### Matching a required minimum direct gap within a set of crystals with the rock-salt structure

This record addresses the following question: which of 10 crystals with the rock-salt structure has a minimum direct gap of 2.490 eV, within 0.100 eV? The minimum direct gap is calculated for one candidate at a time with PBE in Elk 10.4.9. Before the present calculations, each structure was relaxed with r2SCAN.

The candidates and their known mean atomic mass are as follows.

| candidate | mean atomic mass (u) |
|---|---|
| SrS | 59.84 |
| RbCl | 60.46 |
| SrTe | 107.61 |
| LiBr | 43.42 |
| CsCl | 84.18 |
| NaCl | 29.22 |
| AgBr | 93.89 |
| CaSe | 59.52 |
| LiCl | 21.20 |
| KCl | 37.27 |

Among crystals with the rock-salt structure, a higher mean atomic mass has mostly gone with a smaller minimum direct gap in earlier results, and the search uses this as a guide.

Calculated first, KCl has a minimum direct gap of 5.202 eV. The value is above the target. Next comes a crystal with a higher mean atomic mass: AgBr, at 93.89 u. Its result is 2.522 eV. After two runs, AgBr is found to meet the target, with 2.522 eV.